Which share of Mg replaced by Be gives MgGeP2 (I-42d) an extinction coefficient at 193 nm of 2.712, within 0.030? This is determined with r2SCAN in VASP. Runs are possible only at the following settings: 0, 25, 50, 75 and 100 %.

The first run, at 25 %, gives 2.504. The result lies below the target, and a single run gives no direction. The run at 50 % gives 2.729. That is close enough to the target, so the search stops here. Exactly 2.712 lies at about 48.1 %, by interpolation between runs.